The goal is to find, among 10 crystals that contain hafnium, one with a maximum zone-centre phonon frequency without LO shift of 765.17 cm⁻¹ to within 10.00 cm⁻¹. We compute the maximum zone-centre phonon frequency without LO shift candidate by candidate, using PET-OMat-S in UPET 0.3.1.

Each candidate comes with a known mean atomic mass:

```
candidate	structure	mean atomic mass (u)
Hf3NbO8	P2/m	63.0
LiHf2	I4/mmm	121.3
ZrHfV2Si4	Pm	60.5
HfNb3Mo2C3	P3m1	76.1
HfTiCo2Si2	P2_1/m	66.7
HfTiSi3Ge	Cm	63.9
HfTi2SnO8	P2	43.4
Hf2TaSiC2	P3m1	98.3
Hf2MoSiN4	P4mm	67.1
HfMo2SiO8	I-4	43.9
```

Going by earlier results for crystals that contain hafnium, those whose mean atomic mass is higher mostly have a maximum zone-centre phonon frequency without LO shift that is lower. That steers the next pick.

1. The search opens with Hf2MoSiN4, with a maximum zone-centre phonon frequency without LO shift of 720.38 cm⁻¹.
2. Below the target. Next is ZrHfV2Si4, whose mean atomic mass is lower at 60.5 u, giving 429.86 cm⁻¹.
3. That didn't go as expected. With ZrHfV2Si4 we landed further from the target, so clearly the mean atomic mass isn't all that matters. To raise the value, HfTi2SnO8 is calculated (mean atomic mass 43.4 u, lower): 775.58 cm⁻¹.
4. From a straight line through the last two results, we'd want a mean atomic mass around 43.9 u. That points to HfMo2SiO8 (43.9 u), with a result of 773.52 cm⁻¹.

This is the crystal that meets 765.17 cm⁻¹, and we stop.